Sought: one of 14 crystals of three elements with an elastic constant C12 of 81 GPa, within 6 GPa. Candidates are calculated one at a time with PBEsol in GPAW.

Earlier calculations give the volume per atom for each candidate, as follows.

```
candidate              volume per atom (Å³)
CsInSe2 (I4/mcm)                      32.23
Mg3HgS4 (P-4m2)                       23.26
Cd2PI (R3m)                           30.74
TaNbC2 (P4/mmm)                       10.96
Al2TeC (R3m)                          18.97
ZrHgS3 (R-3c)                         22.11
LuNiBi (half-Heusler)                 20.88
Rb4HCl3 (P4/mmm)                      33.36
TiSiC2 (P6_3mc)                       11.59
Ru4Si3Ge (R3)                         13.23
Ge2SeS (R-3m)                         20.18
AgGaS2 (P-4m2)                        21.17
TiCu2Au (P4/mmm)                      14.15
CsAlO2 (Fd-3m)                        16.91
```

Earlier results for crystals of three elements show that a larger volume per atom mostly goes with a lower elastic constant C12. This guides the choice of candidates. The search starts with TiSiC2, which gives 127 GPa. The value lies above the target, so CsAlO2 is chosen for its larger volume per atom, 16.91 Å³. It yields 84 GPa. The result is within the tolerance. This crystal is the one sought, found after two runs.